Among 11 crystals that contain molybdenum, I searched for the one whose longitudinal speed of sound is 6.831 km/s, with a tolerance of 0.100 km/s. I calculated the longitudinal speed of sound for each candidate in turn using PET-OMat-S in UPET.

The candidates and their known mean atomic mass are given in the following table.

```
candidate         mean atomic mass (u)
Hf2TiMoC4 (C2/m)                    69
ZrCrMo4N6 (P3m1)                    51
CrMo3CN3 (Pm)                       49
Mo3As2P (P-62c)                     78
Ag6MoSiO8 (R3)                      56
FeMo2 (P-3m1)                       83
MoP (NiAs type)                     63
HfWMoC2 (R3m)                       96
HfMoN (Pm)                          96
VNi4Mo (Pmmm)                       64
Re3MoO12 (Cmmm)                     53
```

For crystals that contain molybdenum, earlier results suggest that the longitudinal speed of sound is mostly lower when the mean atomic mass is higher. I used this rule to pick candidates.

The search started with FeMo2, whose longitudinal speed of sound turned out to be 5.543 km/s.

The value was too low. I therefore picked Hf2TiMoC4, with a lower mean atomic mass of 69 u, and got 7.056 km/s.

To bring the result down, I went to Mo3As2P, which has a higher mean atomic mass (78 u). Its result was 6.511 km/s.

In the end, the search gave no crystal in the range I needed. My results and the search rule placed the wanted mean atomic mass between 69 u and 78 u, and none of the candidates still open to me has a value there. The nearest result I obtained belongs to Hf2TiMoC4, with 7.056 km/s.